The runs below search for the strain along [001] under uniaxial stress that gives BaTe (rock salt) a volume per atom of 43.00 Å³, allowing 0.04 Å³ either way. They were done with PBE+D3(BJ) in Quantum ESPRESSO. The data set contains runs for -0.75, 0, +0.75 and +1.5 %, and for no other settings.

A first run is made at 0 %. It gives 42.46 Å³. The value so far is too low. Since stretching a crystal usually gives it more volume, the next run uses +0.75 %, which gives 42.72 Å³. A linear estimate from the last two runs gives about +1.56 %. The next run is therefore at +1.5 %, the nearest available setting, and the result is 42.98 Å³. The result is within the tolerance, so the search stops here.